**Picking out one of the crystals that contain manganese by its Fermi velocity**

Here 11 crystals that contain manganese are screened for a Fermi velocity of 2.4 ×10⁵ m/s, with a tolerance of 0.2 ×10⁵ m/s, by calculating one candidate after the other with PBEsol in SIESTA 5.4.2.

For each candidate, the mean nearest-neighbour distance is known from previous calculations and is shown below.

```json
[
  {"candidate": "MnCoPt2 (P3m1)", "mean nearest-neighbour distance (Å)": 2.5490},
  {"candidate": "MnAu (CsCl type)", "mean nearest-neighbour distance (Å)": 2.7394},
  {"candidate": "VMn3 (Cu3Au type)", "mean nearest-neighbour distance (Å)": 2.4997},
  {"candidate": "LaMnCu2 (P4/mmm)", "mean nearest-neighbour distance (Å)": 2.6808},
  {"candidate": "MnFePt2 (I-4m2)", "mean nearest-neighbour distance (Å)": 2.6443},
  {"candidate": "MnN (zinc blende)", "mean nearest-neighbour distance (Å)": 1.8258},
  {"candidate": "MnO2 (fluorite)", "mean nearest-neighbour distance (Å)": 2.0443},
  {"candidate": "MnFe2Co (Cmmm)", "mean nearest-neighbour distance (Å)": 2.4142},
  {"candidate": "MnAlCu2 (Heusler)", "mean nearest-neighbour distance (Å)": 2.5377},
  {"candidate": "MnCoNiPt (Pmmm)", "mean nearest-neighbour distance (Å)": 2.5469},
  {"candidate": "MnSb (NiAs type)", "mean nearest-neighbour distance (Å)": 2.7120}
]
```

In earlier results for crystals that contain manganese, those with a larger mean nearest-neighbour distance have mostly had a higher Fermi velocity as well, and this guides the choice here.

MnCoPt2 was calculated first and gives a Fermi velocity of 2.9 ×10⁵ m/s.

The result is too high, so a crystal whose mean nearest-neighbour distance is smaller comes next. That is VMn3 (2.4997 Å), which gives 3.6 ×10⁵ m/s.

The result for VMn3 moved away from the target, against the rule of thumb, so the mean nearest-neighbour distance is evidently not all that matters. The search continues regardless. As the result lies above the target, the search continues with MnFe2Co, where the mean nearest-neighbour distance is smaller at 2.4142 Å, and obtains 2.4 ×10⁵ m/s.

That matches the target of 2.4 ×10⁵ m/s, and the search ends after three runs.